## Finding the share of Br replaced by I that gives a target mean nearest-neighbour distance for CsPbBr3 (cubic perovskite)

For CsPbBr3 (cubic perovskite), I searched for the share of Br replaced by I that gives a mean nearest-neighbour distance of 3.2741 Å within 0.0080 Å, using PBE in the unnamed code. There are no runs outside 0, 16.7, 66.7, 83.3 and 100 %, so intermediate settings cannot be checked.

Starting at 83.3 % gives 3.3907 Å.

That is too high, and one run does not show which direction helps, so I ran 66.7 % as well: 3.3560 Å.

Fitting a line through the last two results puts the target near 28 %. I ran the nearest setting, 16.7 %: 3.2702 Å.

That is within the tolerance of the target, so the search stops here after three runs.